### The estimated Vickers hardness across crystals of space group Pmm2 and the search for a chosen value

Which of 15 crystals of space group Pmm2 reaches an estimated Vickers hardness of 4.51 GPa, within 0.09 GPa? To answer this, the estimated Vickers hardness is calculated with PET-MAD-S 1.6 in UPET 0.3.1, one candidate after another. The table below gives the mean nearest-neighbour distance of the candidates, taken from earlier calculations.

| candidate | mean nearest-neighbour distance (Å) |
|---|---|
| Al5InP6 | 2.382 |
| AlGaInAsP2 | 2.414 |
| Al4SbAs3 | 2.491 |
| AlGa3Sb2As2 | 2.544 |
| Al3GaSb2As2 | 2.533 |
| Ga4As3P | 2.412 |
| Al4As3P | 2.421 |
| Al2In4AsP5 | 2.480 |
| AlInAsP | 2.491 |
| Al2SbAs | 2.531 |
| Al5InAs6 | 2.469 |
| Al5InSb6 | 2.683 |
| GaIn3As2N2 | 2.263 |
| Al4AsP3 | 2.382 |
| Al2GaInSb2As2 | 2.554 |

Among crystals of space group Pmm2, a larger mean nearest-neighbour distance has mostly gone together with a lower estimated Vickers hardness in earlier results, which provides a guide for the search.

The search opens with Al5InAs6, for which the estimated Vickers hardness comes to 5.59 GPa. Because the value exceeds the target, Al2GaInSb2As2 is tried next, since its mean nearest-neighbour distance of 2.554 Å is larger. It returns 4.47 GPa. This crystal thus meets the target of 4.51 GPa, which concludes the search.